For Fe2CoNi (P4/mmm), I searched for the biaxial strain in the (001) plane that gives a density of 9.49 g/cm³ within 0.01 g/cm³, using calculations with LDA in GPAW. Runs were possible only at -0.5, 0, +0.5 and +1 %, so I had to choose from these values.

For a starting point I chose +0.5 %. This gave 9.38 g/cm³. Because stretching a crystal usually lowers its density, and my value was too low, I tried 0 % next and obtained 9.43 g/cm³. A linear estimate from the last two runs put the target at about −0.60 %. I could not use that value exactly, so I ran −0.5 % instead and obtained 9.48 g/cm³. The result is within the tolerance, which ended the search after three runs.